Goal: find the uniaxial strain along z at which the pressure of TlBiS2 (R-3m) reaches 0.20 GPa, within 0.05 GPa. Calculations with PBE in the unnamed code are used to answer this. Available settings for the runs: -3, -2.4, -1.8, -1.2 and -0.6 %, and no others.

At -1.8 %, the first calculation returns 0.72 GPa.

Result too high at this point. It is known that stretching a crystal lowers the pressure in it. Following that, -1.2 % was tried and gave 0.47 GPa.

Fitting a straight line to the last pair of runs points to about -0.55 %. At -0.6 %, the nearest setting on offer, the result is 0.23 GPa.

This meets the tolerance. Search finished.